For ScAlO3 (R32), runs with LDA in CP2K 2026.2 were used to locate the biaxial strain in the (10-10) plane that gives a mean nearest-neighbour distance of 1.927 Å ± 0.001 Å. The search is restricted to the computed settings, namely -1.5, -0.75, 0, +0.75 and +1.5 %.

The first run, at +0.75 %, gives 1.939 Å. As stretching a crystal usually moves its atoms apart, and the value obtained so far was too high, the search continued with 0 %. The result was 1.938 Å.

The change was in the correct direction but too small, so the search continues to -1.5 %, which gives 1.917 Å. From the last two points, a linear estimate puts the target at roughly -0.79 %. The nearest setting is -0.75 %, where the result is 1.927 Å. The search therefore ends, having required four runs in total.

All of the runs described in this section appear in the table below, ordered as they were performed.

```
strain (%)  mean nearest-neighbour distance (Å)
0.75                                      1.939
0                                         1.938
-1.5                                      1.917
-0.75                                     1.927
```